This part of the report searches for the strain along [100] under uniaxial stress that gives SiO2 (rutile) a uniaxial stress of 3.069 GPa, within 0.300 GPa, based on calculations with PET-OMAD-S in UPET. Only the settings -1, -0.5, +0.5 and +1 % were available for the runs.

A first run was made at -1 % and gave -3.104 GPa.

Physics gives a clear hint here: more stretching needs more tensile stress. With the value too low, the next setting to try was -0.5 %, and it produced -1.429 GPa.

According to a straight line through the last two points, the target lies at about +0.84 %. The nearest setting that can be used is +1 %, which gives 3.172 GPa.

That is within the tolerance, so this run concluded the search.

The table below lists all of the runs described above, in the order in which they were carried out.

\begin{tabular}{lr}
\hline
strain (\%) & uniaxial stress (GPa) \\
\hline
-1 & -3.104 \\
-0.5 & -1.429 \\
1 & 3.172 \\
\hline
\end{tabular}